The aim was a Fermi velocity of 6.165 ×10⁵ m/s for NbMoN2 (P-3m1), within 0.008 ×10⁵ m/s, by adjusting the strain along [0001] under uniaxial stress. All runs were PBEsol calculations in GPAW 26.7.0. I should mention that I'm limited to -3, -2, -1 and 0 %, and runs at any other setting aren't possible.

A first calculation at -3 % came out at 6.030 ×10⁵ m/s. The first run used a setting at one end of the range, and its result was too low. That leaves only the settings on one side, so I tried -2 % next, which gave 6.115 ×10⁵ m/s. A straight line through the last two runs reaches the target at about -1.4 %. The nearest available setting is -1 %, which gave 6.168 ×10⁵ m/s. That falls within the tolerance, so no further runs were needed.